Which of the 13 crystals that contain molybdenum has a mean nearest-neighbour distance of 2.6904 Å, to within 0.0200 Å? The mean nearest-neighbour distance is calculated for one candidate at a time with LDA in SIESTA.

For all candidates, the mean atomic mass is available in advance:

| candidate | structure | mean atomic mass (u) |
|---|---|---|
| TaMoSe4 | P-6m2 | 98.8 |
| RuMoCN | P6_3mc | 55.8 |
| MoSb2 | Pnnm | 113.2 |
| ReW2MoTe8 | Pm | 139.2 |
| CuIrMo2 | Pmm2 | 111.9 |
| WMo3Te8 | Pmm2 | 124.4 |
| ReMoS4 | P-6m2 | 68.4 |
| Ta2OsMo | Heusler | 162.0 |
| W3Mo | P2/m | 161.9 |
| ReMoSe3S | P3m1 | 91.9 |
| ReMo3Se8 | Pmm2 | 92.2 |
| NbMo3Se5S3 | Pm | 72.6 |
| TiMoN2 | Pmm2 | 43.0 |

The choice of candidate is guided by earlier results for crystals that contain molybdenum: in these, the mean atomic mass and mean nearest-neighbour distance mostly rise together, so a higher mean atomic mass points to a larger mean nearest-neighbour distance.

The first candidate is W3Mo, with a calculated mean nearest-neighbour distance of 2.7107 Å.

Since the value is too high, WMo3Te8 is tried next because of its lower mean atomic mass of 124.4 u. Its result is 2.7158 Å.

Against the rule of thumb, WMo3Te8 takes the value further from the target. Clearly the mean atomic mass is not all that matters, and the search goes on. As the value exceeds the target, a crystal with a lower mean atomic mass is chosen next. This is MoSb2, at 113.2 u, and the result is 2.6898 Å.

As this falls within the tolerance, the search ends with this crystal after three runs.